Locating a crystal with a set minimum direct gap among crystals of three elements

Task: find which of 15 crystals of three elements has a minimum direct gap of 6.05 eV, within 0.10 eV. The minimum direct gap is calculated for one candidate at a time with optB86b-vdW in VASP 6.6.1. All structures were first relaxed with r2SCAN and then used as input. Candidates and their known mean atomic masses:

```
candidate         structure  mean atomic mass (u)
GaHO2                Pmn2_1                 25.68
InHO2                Pmn2_1                 36.96
Ge2SnTe3                 Cm                107.80
Ga3AsP2                P3m1                 57.67
Si5SnC6                P3m1                 27.60
Si5GeC6                P3m1                 23.76
CsSnBr3    cubic perovskite                 98.27
NaLiO2             P6_3/mmc                 15.48
AlHO2                Pmn2_1                 15.00
BaZn3O4                Cmmm                 49.68
HfSiO4                 R-3m                 45.10
LaScO3                 P3m1                 46.37
Pb4Te3Se               C2/m                161.32
Si5SnC6                  Cm                 27.60
SiGe3O8                P2/m                 31.16
```

In earlier results for crystals of three elements, mean atomic masses and minimum direct gaps mostly moved in opposite directions: a higher mean atomic mass, a smaller minimum direct gap. This trend guides the selection here.

The search begins with LaScO3, for which the result is 3.72 eV.

Since the result is below target, AlHO2 is chosen for its lower mean atomic mass of 15.00 u. It gives 6.11 eV.

That matches the target of 6.05 eV, so this crystal is the one sought. The search is complete after two runs.